Setting strain along [110] under uniaxial stress for a target volume per atom in Lu2Si2O7 (Fd-3m)

The question is at which strain along [110] under uniaxial stress the volume per atom of Lu2Si2O7 (Fd-3m) reaches 9.844 Å³, within 0.005 Å³. Calculations with r2SCAN in VASP 6.6.1 answer it. Runs are available only at the following settings: -1, -0.5, 0, +0.5 and +1 %.

A first calculation at 0 % yields 9.829 Å³. It is known that stretching a crystal usually gives it more volume. The value reached so far is too low. The next run therefore uses +1 %. Its result is 9.879 Å³. The last two runs define a straight line. It meets the target at about +0.30 %. At +0.5 %, the nearest setting, the value is 9.854 Å³. The results for 0 % and +0.5 % straddle 9.844 Å³. The two settings are neighbours, so no setting lies between them. Neither result is close enough. The closest setting is +0.5 %, with a value of 9.854 Å³. The target would be reached at about +0.30 % on a straight line.